I tried to determine the share of Cu replaced by Ni at which Cu3Sn (Pmmn) reaches a density of states near the Fermi level of 0.82 states/eV per atom, allowing a deviation of 0.03 states/eV per atom. All runs were done with r2SCAN in VASP 6.6.1. My calculations are limited to the settings 0, 16.7, 50 and 100 %.

I started at 16.7 % and got 0.33 states/eV per atom.

Since the result was too low and a single run did not show the direction, I ran a second calculation at 50 %, which gave 0.48 states/eV per atom.

I had moved in the right direction but was still short of the target, so my next run was at 100 %, further along. The result was 0.84 states/eV per atom.

The result is within the tolerance, which ended the search after three runs.